The question was at which biaxial strain in the (0001) plane the band gap of YCuO2 (R-3m) comes to 3.278 eV, within 0.004 eV. I answered it by calculations with LDA+U in Quantum ESPRESSO. The structures were not relaxed in these calculations but had been relaxed with PBEsol before. Runs are possible only at the following settings: 0, +0.8, +1.6 and +2.4 %.

At +2.4 %, the first calculation gave 3.208 eV.

+1.6 % was tried next, because the first run, made at the end of the range of settings, gave a value that was too low and left candidates on one side only. It gave 3.247 eV.

The last two runs, joined by a straight line, suggest about +0.96 %. At +0.8 %, the nearest setting available, the result was 3.279 eV.

As this is within the tolerance, no further runs were needed. The search took three runs in total.